The task is to find, among 12 lead-doped crystals, one with a substitution energy of 0.85 eV within 0.20 eV. The substitution energy is calculated with PET-OMat-S in UPET 0.3.1, candidate by candidate. Earlier calculations give the following distance to the site's neighbours for the candidates:

```
candidate,crystal structure,defect,mean distance to neighbours (Å)
GaInSbAs,P3m1,"Pb-doped, cell of 36 atoms",2.92
MnPtSb,half-Heusler,"Pb-doped, cell of 24 atoms",2.77
Hf2Nb2CN3,Pm,"Pb-doped, cell of 32 atoms",2.48
ZrHfCN,R3m,"Pb-doped, cell of 28 atoms",2.52
CdPt3,Cu3Au type,"Pb-doped, cell of 32 atoms",2.89
Ti4Bi2O11,C2/m,"Pb-doped, cell of 34 atoms",2.55
GaPt5P,P4/mmm,"Pb-doped, cell of 28 atoms",2.91
Ta2NbN3,P3,"Pb-doped, cell of 36 atoms",2.33
AlGa2SbAs2,P3m1,"Pb-doped, cell of 24 atoms",2.83
Li3N,P6/mmm,"Pb-doped, cell of 32 atoms",2.54
Al2Ga3InN6,P-4m2,"Pb-doped, cell of 48 atoms",2.19
Zr4CdSnC2,P-6m2,"Pb-doped, cell of 32 atoms",3.26
```

In earlier results for lead-doped crystals, the substitution energy is mostly lower where the distance to the site's neighbours is larger. This is used to pick candidates.

Starting with Pb-doped Li3N, we obtain a substitution energy of 1.93 eV. Too high. We move to a larger distance to the site's neighbours and take Pb-doped MnPtSb (2.77 Å), which gives 0.87 eV. With the target, 0.85 eV, met, this is the crystal sought. The search ends after two runs.